### LiZnN (half-Heusler): setting the maximum zone-centre phonon frequency without LO shift by pressure

This entry tracks a search over pressure for LiZnN (half-Heusler). The target is a maximum zone-centre phonon frequency without LO shift of 536.94 cm⁻¹ within 5.00 cm⁻¹, and each run uses LDA in VASP. We can run at 0, 5, 10 and 15 GPa, with nothing in between.

First run at 10 GPa: 547.54 cm⁻¹. Above target so far. To find out which way to go, the next run is at 0 GPa and gives 496.90 cm⁻¹.

With the target between the results at 0 GPa and 10 GPa, a point in between, 5 GPa, comes next, yielding 523.33 cm⁻¹. No setting meets the tolerance. 5 GPa and 10 GPa are neighbours and bracket 536.94 cm⁻¹, yet both miss. The nearer one is 10 GPa, with 547.54 cm⁻¹. Linear interpolation puts the target at roughly 7.8 GPa.